My aim was to find a crystal among 11 crystals that contain cobalt with a density of states at the Fermi level of 0.94 states/eV per atom, allowing a deviation of 0.03 states/eV per atom. Each candidate was calculated separately with PBEsol in FLEUR. Before these calculations, I had relaxed the crystal structures with PBE. I started from the known mean atomic mass of the candidates, listed below.

```
candidate,structure,mean atomic mass (u)
CoB,Cmcm,34.9
CoCu5Sn2,Pmm2,76.8
CoSi2,fluorite,38.4
CoSi2,I4/mmm,38.4
CoAg,R-3m,83.4
FeCoNi,I4mm,57.8
FeCoNi2,P4/mmm,58.0
CoSn,NiAs type,88.8
FeCoPd2,P4/mmm,81.9
ZnCoPdPt,Pmm2,106.5
CoTe,NiAs type,93.3
```

For crystals that contain cobalt, earlier results suggest that the density of states at the Fermi level is mostly higher when the mean atomic mass is higher. I used this rule to pick candidates.

For CoB, the first candidate, I got a density of states at the Fermi level of 0.35 states/eV per atom.

This was too low, so I chose a crystal with a higher mean atomic mass next: CoAg, whose mean atomic mass is 83.4 u. It gave 1.07 states/eV per atom.

A linear estimate from the last two results pointed to a mean atomic mass of about 74.6 u. I picked CoCu5Sn2, with 76.8 u, as the closest remaining crystal and obtained 0.56 states/eV per atom.

Using the last two results for a linear estimate, I expected the target at a mean atomic mass of about 81.7 u. Among the remaining crystals, FeCoPd2 with 81.9 u was the nearest, and its result was 0.95 states/eV per atom.

This crystal matches the target of 0.94 states/eV per atom within the tolerance, which ended my search.